The aim was to find which of 14 crystals that contain lithium had a band gap of 3.06 eV, within 0.30 eV. The band gap was calculated for one candidate at a time with r2SCAN+D3(BJ) in GPAW.

The candidates, with their mean nearest-neighbour distance from earlier calculations, were as follows.

| candidate | structure | mean nearest-neighbour distance (Å) |
|---|---|---|
| LiF | rock salt | 2.00 |
| BaLi2S2 | P-3m1 | 2.57 |
| Li3Ag | Fm-3m | 2.75 |
| Li3Ga2 | R-3m | 2.64 |
| LiZnP | half-Heusler | 2.45 |
| LiZnAs | half-Heusler | 2.54 |
| LiCd2Ge | F-43m | 2.91 |
| Na3LiCl4 | P-43m | 2.49 |
| LiPSe2 | Cc | 2.37 |
| LiF | wurtzite | 1.86 |
| LiCdN | half-Heusler | 2.29 |
| LiHg | CsCl type | 2.84 |
| NaLi2As | Heusler | 2.74 |
| LiMg2Hg | Heusler | 2.89 |

The choice was guided by earlier results for crystals that contain lithium, in which a larger mean nearest-neighbour distance mostly went with a smaller band gap.

1. The search began with NaLi2As, which gave 1.69 eV.
2. Since the value fell short of the target, BaLi2S2, with its smaller mean nearest-neighbour distance of 2.57 Å, was taken next, giving 3.10 eV.

That result was within the tolerance, and the search among the crystals ended with this one.